## Screening of crystals of space group P-4m2 for a target elastic constant C44

Among 12 crystals of space group P-4m2, a crystal with an elastic constant C44 of 19.1 GPa ± 3.0 GPa is sought. Candidates are calculated one by one with MACE-MPA-0 in MACE 0.3.16. The volume per atom of each candidate, known from earlier calculations, is listed below.

\begin{tabular}{lr}
\hline
candidate & volume per atom (Å³) \\
\hline
Ge3Sn & 26.06 \\
FeCo2Ni4Pt & 11.74 \\
Ga3CuP2S2 & 20.09 \\
Al2Ga2Sb3P & 27.41 \\
ZnCuO2 & 12.10 \\
TiTa3Co8 & 12.67 \\
AlIn2AuSb4 & 32.86 \\
In2Ni2SnSb & 20.57 \\
In4SbAsP2 & 29.56 \\
ScInN2 & 15.40 \\
InB3P4 & 14.39 \\
RbScZnN2 & 19.53 \\
\hline
\end{tabular}

In earlier results for crystals of space group P-4m2, volume per atom and elastic constant C44 mostly move in opposite directions, with a larger volume per atom corresponding to a lower elastic constant C44. Candidates are chosen accordingly.

Starting with In2Ni2SnSb gives 26.2 GPa.

Since the result exceeds the target, the search turns to Ge3Sn, whose volume per atom is larger, at 26.06 Å³. Its result is 33.5 GPa.

The result for Ge3Sn moved away from the target, against the rule of thumb. The volume per atom is therefore not all that counts. The search continues. Since the result exceeds the target, the search turns to In4SbAsP2, whose volume per atom is larger, at 29.56 Å³. Its result is 30.0 GPa.

The result is too high. AlIn2AuSb4, with a larger volume per atom of 32.86 Å³, follows and gives 18.1 GPa.

This crystal satisfies the tolerance for the target value 19.1 GPa, which ends the search after four runs.